The target is a volume per atom of 14.071 Å³ for SiO2 (Fddd), within 0.004 Å³. We calculate with SevenNet-l3i5 in SevenNet 0.13.0 to locate the strain along [001] under uniaxial stress that gives it. Runs are available at 0, +1.2, +2.4 and +3.6 % and at no other setting.

At 0 %, the first calculation yields 14.038 Å³.

It is known that stretching a crystal usually gives it more volume. As the present result is too low, the search continues with +2.4 % and finds 14.099 Å³.

From the last two runs, a linear estimate puts the target at about +1.3 %. The run at +1.2 %, the nearest available setting, returns 14.069 Å³.

The value is close enough to the target, so the search concludes after three runs.

The table below lists every run described above, in the order we carry them out.

| strain (%) | volume per atom (Å³) |
|---|---|
| 0 | 14.038 |
| 2.4 | 14.099 |
| 1.2 | 14.069 |